We search 11 crystals that contain zinc for a maximum zone-centre phonon frequency without LO shift of 605 cm⁻¹, allowing 20 cm⁻¹. The candidates are calculated one after another with PET-MAD-S 1.6, using UPET 0.3.1.

The mean nearest-neighbour distance of the candidates, from earlier calculations, is as follows.

| candidate | mean nearest-neighbour distance (Å) |
|---|---|
| Zn2TeSe (P3m1) | 2.51 |
| Sr2ZnPt (R3m) | 2.89 |
| CaZn2Si2 (Imm2) | 2.58 |
| ZnCdSe2 (R3m) | 2.50 |
| ZnHgSeS (R3m) | 2.42 |
| ZnGeN2 (Ima2) | 1.85 |
| Zn3O4 (Fd-3m) | 1.97 |
| Zn5PbTe5S (P3m1) | 2.61 |
| ZnS (P6_3mc) | 2.33 |
| HfZnP2 (R3m) | 2.43 |
| Zn2Au (I4/mmm) | 2.73 |

Among crystals that contain zinc, a larger mean nearest-neighbour distance mostly goes with a lower maximum zone-centre phonon frequency without LO shift, according to earlier results. We use this to choose the next candidate. First, ZnS is calculated. The result is 334 cm⁻¹. The result is below the target. We therefore turn to a crystal with a smaller mean nearest-neighbour distance, namely Zn3O4 (1.97 Å), and obtain 610 cm⁻¹. Since this result lies within the tolerance, this crystal is the one sought.